The question here is at which share of Li replaced by Na the volume per atom of LiF (rock salt) reaches 7.920 Å³, within 0.200 Å³. I answered it with PET-MAD-S 1.6+D3(BJ) calculations in UPET. We were limited to runs at 0, 33.3, 66.7 and 100 %.

A first run is made at 66.7 %. It gives 10.647 Å³. This value is too high. One run does not show which way to go. So a second run is made at 0 %. It gives 7.836 Å³. This result is within the tolerance of the target. The search ends here. Between the runs, an interpolation puts exactly 7.920 Å³ at about 2.0 %.